### How to pick, from crystals of space group C2/m, a crystal with a given density

This search asks which of 13 crystals of space group C2/m reaches a density of 9.33 g/cm³, with a tolerance of 0.40 g/cm³. The calculations use PBEsol in SIESTA and treat the candidates one by one. To guide the search, we use the mean atomic mass, which is already known for every candidate and is listed in the following table.

| candidate | mean atomic mass (u) |
|---|---|
| Zr3Hf2O10 | 53 |
| ScAlCu2O4 | 33 |
| NbVW2 | 128 |
| Sc4AlInN6 | 34 |
| K2MoO4 | 34 |
| TaNbAl2Se8 | 80 |
| Ta3AlCo8 | 87 |
| MgTiO3 | 24 |
| Si5Sn | 43 |
| Na4NiPdAs4 | 56 |
| Zr2NbWC4 | 63 |
| Ni3AuSn4 | 106 |
| MgZn2O3 | 34 |

Earlier results for crystals of space group C2/m show that those with a higher mean atomic mass mostly have a higher density as well, and we can use this to guide our choice. For Ta3AlCo8, the first candidate, the result is 12.08 g/cm³. This is too high, so we next try a crystal with a lower mean atomic mass: Zr2NbWC4, whose mean atomic mass is 63 u. It gives 9.10 g/cm³. This crystal therefore meets the target of 9.33 g/cm³ within the tolerance, and the search stops after two runs.